## Finding the strain along [100] under uniaxial stress that gives V2MoO8 (Cmm2) the wanted minimum direct gap

For V2MoO8 (Cmm2), I want to know at which strain along [100] under uniaxial stress the minimum direct gap equals 1.769 eV to within 0.007 eV. I run VASP with MGGAC at a series of settings to find out. The crystal structures used here had already been relaxed with r2SCAN before I ran these calculations. I have set up calculations at -1, 0, +1 and +2 % only. Settings between these values are not possible.

My first calculation was at 0 %. The result is 1.825 eV.

The value is too high so far. With only one point the direction is unknown, so next I calculated at +2 % and got 1.750 eV.

The runs at 0 % and +2 % lie on either side of the target. At +1 %, between the two, I get 1.786 eV.

The search stops here without success. Between the neighbouring settings +1 % and +2 %, the result passes the target of 1.769 eV, but neither of them comes within the tolerance. Of the two, +1 % is closer, giving 1.786 eV. Linear interpolation between their results puts the target at about +1.5 %.